Wanted is the pressure at which the lattice parameter a of PdPtTe2 (P-3m1) comes to 4.2077 Å, give or take 0.0030 Å. The answer comes from calculations with SevenNet-0 in SevenNet. The available settings are limited to 0, 1, 2, 3 and 4 GPa.

The first run is at 0 GPa and gives 4.2175 Å.

So far the value is too high. It is known that pressure usually shortens the lattice parameters. This points to 2 GPa as the next setting. The result is 4.1909 Å.

By a straight line through the last two results, the target lies at about 0.7 GPa. The nearest setting available is 1 GPa. There the result is 4.2019 Å.

Neither 0 GPa nor 1 GPa gives a result within the tolerance. They are neighbours, and 4.2077 Å lies between their results. The nearest is 1 GPa, with 4.2019 Å. A straight line between the two reaches the target at about 0.6 GPa.

Each run above appears in the table below. The rows follow the order of the runs.

| pressure (GPa) | a (Å) |
|---|---|
| 0 | 4.2175 |
| 2 | 4.1909 |
| 1 | 4.2019 |